### Finding a crystal with a chosen formation energy among crystals that contain magnesium

Which of 8 crystals that contain magnesium has a formation energy of -2.810 eV/atom, within 0.080 eV/atom? The formation energy is calculated with LDA in CP2K, one candidate at a time.

From earlier calculations, the candidates have the following values of mean nearest-neighbour distance.

```
candidate    structure  mean nearest-neighbour distance (Å)
MgHg3Te4         P-43m                                2.792
Mg3Cd2Se2S3        R3m                                2.476
Mg6SnP            Amm2                                2.818
MgO          rock salt                                2.097
Mg4SbI2N         I-4m2                                2.508
MgZnTe2           P3m1                                2.668
MgZnO2              Pm                                1.956
MgZnO2            Pmmn                                2.101
```

Among crystals that contain magnesium, a larger mean nearest-neighbour distance has in earlier results mostly gone with a higher formation energy. The search makes use of this.

The first candidate is Mg4SbI2N, whose formation energy comes out as -0.561 eV/atom. The value lies above the target. The next candidate has a smaller mean nearest-neighbour distance: MgO, at 2.097 Å, which gives -2.857 eV/atom. This matches the target of -2.810 eV/atom within the tolerance, so the search is complete.